**Finding the pressure that gives La2AuSi3Ge3 (Amm2) a chosen lattice parameter c**

At what pressure does the lattice parameter c of La2AuSi3Ge3 (Amm2) reach 22.55 Å, within 0.01 Å? Calculations with PBE in SIESTA 5.4.2 answer this. The available settings are 0, 1, 2 and 4 GPa. No others can be computed.

A first calculation at 0 GPa gives 22.79 Å. Current value: too high. Because pressure usually shortens the lattice parameters, we move to 2 GPa. Result: 22.65 Å. A straight line through the last two runs reaches the target near 3.4 GPa. The nearest available setting is 4 GPa, which gives 22.54 Å. This meets the target, 22.55 Å, within the tolerance. The search took three runs.